## Films with (11-20) faces screened by ionisation energy

We have 15 films with (11-20) faces to choose from. We want one with an ionisation energy of 5.661 eV, give or take 0.080 eV. Each candidate is calculated in turn with PBEsol in VASP.

Earlier calculations give the mean nearest-neighbour distance of each candidate. Here they are.

| candidate | crystal structure | film | mean nearest-neighbour distance (Å) |
|---|---|---|---|
| Al2SbAs(11-20) | P3m1 | 6.3 Å | 2.50 |
| Zn3Te2Se(11-20) | P3m1 | 4.2 Å | 2.47 |
| MgCdTe2(11-20) | R3m | 6.9 Å | 2.75 |
| CrCdSe2(11-20) | R3m | 4.2 Å | 2.48 |
| GaIn4As2P3(11-20) | R3m | 8.3 Å | 2.50 |
| Ba2PCl(11-20) | R-3m | 6.9 Å | 3.07 |
| GaAlSb2(11-20) | R3m | 13.0 Å | 2.65 |
| Cd5Te4Se(11-20) | R3m | 6.8 Å | 2.72 |
| SnPb4Se3S2(11-20) | R-3m | 4.2 Å | 2.72 |
| Ag2BrCl(11-20) | R-3m | 5.9 Å | 2.70 |
| CdO(11-20) | wurtzite | 7.3 Å | 2.14 |
| Al4AsP3(11-20) | R3m | 7.8 Å | 2.35 |
| NaCrS2(11-20) | R-3m | 7.1 Å | 2.41 |
| SnPb4Te5(11-20) | R-3m | 4.5 Å | 3.00 |
| MgScGaO4(11-20) | R3m | 6.6 Å | 1.92 |

Earlier results for films with (11-20) faces show that those with a larger mean nearest-neighbour distance mostly have a lower ionisation energy. We use this to guide the choice. The first candidate is Zn3Te2Se(11-20). Its ionisation energy comes out as 5.502 eV. This is too low, so we go to a crystal with a smaller mean nearest-neighbour distance. That is NaCrS2(11-20), with 2.41 Å. Its result is 3.966 eV. The result for NaCrS2(11-20) moved away from the target. That goes against the rule of thumb. So the mean nearest-neighbour distance is not all that counts. The search goes on. We are below the target. So we look for a smaller mean nearest-neighbour distance. MgScGaO4(11-20), at 1.92 Å, gives 5.917 eV. We are above the target. So we look for a larger mean nearest-neighbour distance. CdO(11-20), at 2.14 Å, gives 5.997 eV. For CdO(11-20), the value went the wrong way. The rule of thumb did not hold here. The mean nearest-neighbour distance is only part of the story, so we continue. We are above the target. So we look for a larger mean nearest-neighbour distance. Al4AsP3(11-20), at 2.35 Å, gives 5.655 eV. This is the crystal we were looking for.